Mean nearest-neighbour distance of Bi2Te3 (single layer) as a function of biaxial strain in its plane

At which biaxial strain in its plane does the mean nearest-neighbour distance of Bi2Te3 (single layer) reach 3.130 Å, within 0.002 Å? Calculations with PBE in GPAW answer this. The available settings are limited to 0, +0.75, +1.5 and +2.25 %.

The search starts at 0 %, which gives 3.119 Å. So far the value was too low. The next setting, +0.75 %, lies on the side indicated by the fact that stretching a crystal usually moves its atoms apart. Its result was 3.125 Å. A linear estimate points to roughly +1.38 %, so the next run is at the nearest setting, +1.5 %. It gives 3.133 Å. The search ends without a match. The target of 3.130 Å lies between the results for +0.75 % and +1.5 %, which are adjacent settings. Neither is within the tolerance. The nearer one is +1.5 %, with 3.133 Å, and linear interpolation puts the target at about +1.22 %.